## Locating a target value of Fermi velocity among crystals that contain zirconium

We sought, among 11 crystals that contain zirconium, a crystal with a Fermi velocity of 4.8 ×10⁵ m/s, within 0.2 ×10⁵ m/s. The Fermi velocity was calculated for one candidate at a time with rev-vdW-DF2 in CP2K 2026.2. Each candidate's volume per atom is already known from earlier calculations, and the values are tabulated as follows.

| candidate | structure | volume per atom (Å³) |
|---|---|---|
| ZrRu | CsCl type | 17.38 |
| ZrS | P4/nmm | 17.87 |
| ZrNbN2 | P4/mmm | 11.34 |
| ZrAg | P4/nmm | 20.02 |
| ZrCu | Cmcm | 17.52 |
| ZrBr | R-3m | 25.19 |
| ZrPd3 | Cu3Au type | 16.07 |
| ZrAu2 | I4/mmm | 18.75 |
| ZrZn | CsCl type | 18.37 |
| ZrSiN2 | P4/mmm | 11.44 |
| Zr2CN | R-3m | 12.47 |

The choice of the next candidate draws on earlier results for crystals that contain zirconium, in which a larger volume per atom was mostly accompanied by a lower Fermi velocity.

1. For ZrRu, taken first, the result is 6.8 ×10⁵ m/s.
2. The value lies above the target. The next candidate, ZrAg, has a larger volume per atom of 20.02 Å³ and yields 4.7 ×10⁵ m/s.

This crystal meets the requirement, and no further candidates were examined.